The aim is to determine the biaxial strain in the (100) plane at which the minimum direct gap of La2ScAlO6 (C2/m) reaches 4.118 eV to within 0.020 eV. The question is addressed through calculations with PBEsol in SIESTA. Runs were possible at -1.5, 0, +1.5 and +3 % only, and the discussion below is confined to these settings.

A first run is made at 0 %, yielding 3.984 eV.

Because the value is too low and one run does not show which way to move, a second setting, -1.5 %, is tried. The result there is 4.114 eV.

As this value is within the tolerance of the target, the search is concluded, having required two runs in total.